### Which of the gallium-doped crystals has the change in volume per atom we need

I looked for one of 12 gallium-doped crystals with a change in volume per atom of 2.0 % within 0.1 %, calculating the candidates one by one with PBEsol in VASP.

For each candidate, the distance to the site's neighbours is known from earlier work, and I've listed it below.

```
candidate  crystal structure                      defect  mean distance to neighbours (Å)
SnSiO4               P-42_1m  Ga-doped, cell of 24 atoms                             1.98
Si3GeO8                 Pmmm  Ga-doped, cell of 48 atoms                             1.93
In2S3                   P6_1  Ga-doped, cell of 30 atoms                             2.44
Lu2MgS4               spinel  Ga-doped, cell of 28 atoms                             2.41
InAlN2                 I-42d  Ga-doped, cell of 40 atoms                             1.95
In2Hg5Te8              I-4m2  Ga-doped, cell of 30 atoms                             2.67
MgHg2Te2S               P3m1  Ga-doped, cell of 24 atoms                             2.29
HgCdSe2                 P3m1  Ga-doped, cell of 36 atoms                             2.48
Al3BiSbAs               P3m1  Ga-doped, cell of 24 atoms                             2.59
Si3N4                  I-43d  Ga-doped, cell of 28 atoms                             1.90
SiGe2Pb                  R3m  Ga-doped, cell of 28 atoms                             2.50
Mg2AlIN2               I-4m2  Ga-doped, cell of 30 atoms                             2.00
```

Earlier results for gallium-doped crystals show that those with a larger distance to the site's neighbours mostly have a smaller change in volume per atom, and I used that to guide the choice.

First up was Ga-doped SnSiO4, at -2.3 %. Being below the target, this pointed towards a smaller distance to the site's neighbours, so I took Ga-doped Si3N4 next, with a distance to the site's neighbours of 1.90 Å, and got 2.1 %. This crystal fits the target, so no further candidates needed checking.